Tuning the mean nearest-neighbour distance of ScTaO4 (P2/c) by biaxial strain in the (100) plane

To pin down the biaxial strain in the (100) plane at which ScTaO4 (P2/c) had a mean nearest-neighbour distance of 1.9510 Å, within 0.0005 Å, a series of PBEsol runs was made in Quantum ESPRESSO. Only a fixed set of settings was available for the simulations: -0.8, 0, +0.8 and +1.6 %.

The initial run was made at 0 % and gave 1.9543 Å. The value so far was too high. Since stretching a crystal usually moves its atoms apart, the next run used −0.8 %, which gave 1.9511 Å. With that, the target of 1.9510 Å was met, and the search stopped.